Calculations with PET-OMAD-S+D3(BJ) in UPET are used to find, among 14 films with (110) faces, one whose surface energy equals 0.77 J/m² within 0.08 J/m². One candidate is calculated at a time.

The mean nearest-neighbour distance of each candidate is known from earlier calculations and is listed below.

| candidate | crystal structure | film | mean nearest-neighbour distance (Å) |
|---|---|---|---|
| ZnBeTe2(110) | I-42d | 6.2 Å | 2.4162 |
| GaN(110) | zinc blende | 4.8 Å | 1.8726 |
| CuInS2(110) | I-42d | 9.7 Å | 2.2795 |
| BP(110) | zinc blende | 16.0 Å | 1.9257 |
| CuCl(110) | zinc blende | 9.4 Å | 2.2322 |
| AgGaS2(110) | I-42d | 8.0 Å | 2.2853 |
| GaCuSe2(110) | I-42d | 9.9 Å | 2.3462 |
| Mg3ZnO4(110) | P4/mmm | 10.7 Å | 2.0864 |
| HfC(110) | zinc blende | 5.4 Å | 2.1090 |
| TaAlO4(110) | C2/m | 10.9 Å | 1.8422 |
| AlP(110) | zinc blende | 5.8 Å | 2.3269 |
| NbAs2(110) | C2/m | 12.4 Å | 2.5687 |
| AlN(110) | zinc blende | 4.7 Å | 1.8194 |
| BAs(110) | zinc blende | 8.5 Å | 2.0200 |

Earlier results for films with (110) faces show that those with a larger mean nearest-neighbour distance mostly have a lower surface energy. This guides the choice of the next candidate.

For BP(110), the first crystal calculated, the surface energy is 2.71 J/m².

As the result exceeds the target, the next candidate should have a larger mean nearest-neighbour distance. ZnBeTe2(110), with 2.4162 Å, yields 0.70 J/m².

The result is close enough to 0.77 J/m², so this is the crystal that was looked for. The search took two runs.